Goal: find among 11 films that contain potassium one with a work function of 2.7 eV within 0.1 eV. Candidates are calculated one after another using PBEsol in VASP 6.6.1. Known mean nearest-neighbour distances from earlier calculations, listed by candidate:

| candidate | crystal structure | film | mean nearest-neighbour distance (Å) |
|---|---|---|---|
| KCu3S2(100) | C2/m | 6.6 Å | 2.34 |
| KNbS2(11-20) | P6_3/mmc | 8.5 Å | 2.58 |
| KLi2(001) | – | 8 Å, Li at the surface | 3.26 |
| Cs2K(001) | – | 8 Å, Cs at the surface | 4.94 |
| KTiSe2(11-20) | R3m | 5.6 Å | 2.66 |
| KHg2(110) | Imma | 8.6 Å | 3.15 |
| KNa2Bi3(110) | – | 14 Å, K at the surface | 3.26 |
| K2Zn6O7(110) | P4_2/mnm | 7.7 Å | 1.99 |
| KNi2Se2(100) | I4/mmm | 5.8 Å | 2.47 |
| K2Au3(100) | Immm | 7.3 Å | 2.94 |
| KNdTe2(11-20) | R-3m | 4.6 Å | 3.11 |

Among films that contain potassium, a larger mean nearest-neighbour distance mostly goes with a smaller work function. This is known from earlier results. The search uses it to pick candidates.

1. Starting candidate: K2Zn6O7(110), with 3.5 eV.
2. The result is above the target. K2Au3(100) has a larger mean nearest-neighbour distance (2.94 Å) and is tried next. It gives 3.2 eV.
3. That is too high. Next comes a crystal with a larger mean nearest-neighbour distance: KLi2(001), at 3.26 Å. It gives 2.8 eV.

The target was 2.7 eV. This crystal meets it. No further candidates are needed.